### Effective electron mass across crystals that contain lead and choice of a crystal with the wanted value

Among 10 crystals that contain lead, one with an effective electron mass of 0.40 mₑ to within 0.03 mₑ was sought. Candidates were calculated one at a time with rVV10 in the unnamed plane-wave code. From earlier calculations, the band gap is already known for every candidate. These values are collected below.

| candidate | structure | band gap (eV) |
|---|---|---|
| PbF4 | C2/c | 1.2 |
| ScPbPI2 | P-6m2 | 0.6 |
| Pb2SeS | Amm2 | 0.7 |
| ZnPb2F6 | I4/mmm | 3.4 |
| ZnPbS2 | P6_3mc | 0.8 |
| SnPbBr4 | P4/nmm | 1.1 |
| ZnPbTe2 | P6_3mc | 0.4 |
| PbBr2 | P6_3mc | 2.2 |
| PbH9C3I | P2_1/m | 2.8 |
| ZnPbSe2 | P6_3mc | 0.6 |

Among crystals that contain lead, a larger band gap has mostly gone with a larger effective electron mass in earlier results, and the choice of candidates follows this trend. Calculation starts with Pb2SeS, which gives 0.15 mₑ. Below target. Next is PbBr2, chosen for its larger band gap (2.2 eV), with the result 0.40 mₑ. This matches 0.40 mₑ within the tolerance, and the search ends with this crystal.